We searched for the strain along [100] under uniaxial stress that gave BaZr2PbO6 (Pmm2) a minimum direct gap of 3.609 eV, within 0.010 eV. The calculations used PBE in Quantum ESPRESSO. The answer had to come from runs at -3.6, -2.4, -1.2 and 0 %. Those were the only settings allowed.

First we tried -2.4 %. That gave 3.690 eV.

The value lay above the target. One run could not tell us which way to move. At -1.2 %, we got 3.611 eV. The target of 3.609 eV was met at -1.2 %, with 3.611 eV. That took two runs.